Finding a band gap match among crystals that contain titanium

This search looks for a crystal among 10 crystals that contain titanium whose band gap comes to 1.83 eV, to within 0.10 eV. Each is calculated in turn with PBEsol in SIESTA 5.4.2. Before this step, each structure was relaxed with HSE06. Mean atomic mass, already available, per candidate:

```
candidate	mean atomic mass (u)
Zr2HfTiS2O6 (C2)	47.4
Na2TiZnSe3S (Cm)	53.5
Na4TiZn2SnSe6S2 (Cm)	58.0
ZrTi2GeO8 (Cmmm)	32.3
HfTiO4 (I4_1md)	48.4
TiZnO3 (R-3)	32.2
Zr2HfTiO8 (C222)	44.7
ZrTi2SiO8 (Cmmm)	28.6
Zr2HfTiS4O4 (C2)	50.1
Zr2HfTiS6O2 (C2)	52.8
```

For crystals that contain titanium, a higher mean atomic mass has mostly gone with a smaller band gap in earlier results. That trend steers the selection.

Run 1, Zr2HfTiS4O4: 0.56 eV. The result is below target, so ZrTi2GeO8, with a lower mean atomic mass of 32.3 u, is next. It gives 1.85 eV. This crystal meets the target within tolerance. The search stops here.